Calculations with PBE in GPAW 26.7.0 are used to determine the pressure at which the minimum direct gap of YNbO4 (P-4m2) equals 2.146 eV, within 0.004 eV. Only a limited set of settings is available for the calculations, namely 0, 4, 8, 12 and 16 GPa.

At 0 GPa, the calculation yields 2.075 eV. The first run was made at the extreme setting, and the value obtained is too low. Only settings on one side remain, so 4 GPa is taken next. It gives 2.107 eV. From a linear estimate based on the last two results, the target should be reached near 8.9 GPa. The run is therefore made at 8 GPa, the closest setting available, and 2.131 eV is obtained. A straight-line estimate from the last two runs gives approximately 10.5 GPa. The nearest possible setting, 12 GPa, is taken, and a value of 2.146 eV results. The target of 2.146 eV is thus met within the tolerance, and the search is complete after four runs.